## Which of the crystals that contain oxygen has the wanted density

Among 14 crystals that contain oxygen, we look for one whose density is 4.65 g/cm³, allowing 0.20 g/cm³. Each candidate's density is calculated in turn using PBE in VASP 6.6.1. Each candidate's mean atomic mass is known already. These values are listed below.

| candidate | structure | mean atomic mass (u) |
|---|---|---|
| NaAl5O2 | P-6m2 | 23.7 |
| Mg5O | P-6m2 | 22.9 |
| Cu3O2 | P4/mmm | 44.5 |
| MgSn2O3 | R-3m | 51.6 |
| Bi2Te2O3 | P-3m1 | 103.0 |
| Ti2BiO3 | P-3m1 | 58.8 |
| BeCdO2 | P6_3/mmc | 38.4 |
| MgZn2O3 | R-3m | 33.8 |
| Sr3SnO | Pm-3m | 79.5 |
| FeO | rock salt | 35.9 |
| HfO3 | P4/mmm | 56.6 |
| Zn3In4O | P-3m1 | 83.9 |
| Bi2Te2O | P2_1 | 137.8 |
| Ga3O4 | Fd-3m | 39.0 |

To decide which candidate to try, we rely on earlier results for crystals that contain oxygen, in which those with a higher mean atomic mass mostly also have a higher density.

The search starts with HfO3, for which the result is 8.75 g/cm³. The result is too high, so we pick Mg5O, which has a lower mean atomic mass of 22.9 u. Its calculation gives 2.08 g/cm³. A straight line through the last two results puts the target at a mean atomic mass of about 35.9 u. Of the candidates left, FeO comes nearest with 35.9 u, and it gives 5.96 g/cm³. Taking the last two results as points on a straight line places the target at a mean atomic mass near 31.5 u. With 33.8 u, MgZn2O3 is the nearest remaining candidate. It gives 4.79 g/cm³. We have therefore found the crystal in question and can stop here.